For WMoSe2S2 (Pm), the density should come to 6.88 g/cm³, within 0.02 g/cm³, and the task is to find the biaxial strain in the (001) plane that does this. Calculations are made with rev-vdW-DF2 in VASP 6.6.1. Runs are possible only at the following settings: 0, +1, +2 and +3 %.

At 0 % the result is 7.21 g/cm³. The value so far is too high. Since stretching a crystal usually lowers its density, the next run moves to +1 %, which gives 7.10 g/cm³. The straight line through the two latest points crosses the target at roughly +3.0 %. At +3 %, the nearest setting, the value is 6.88 g/cm³. With this result inside the tolerance, the search is complete after three runs.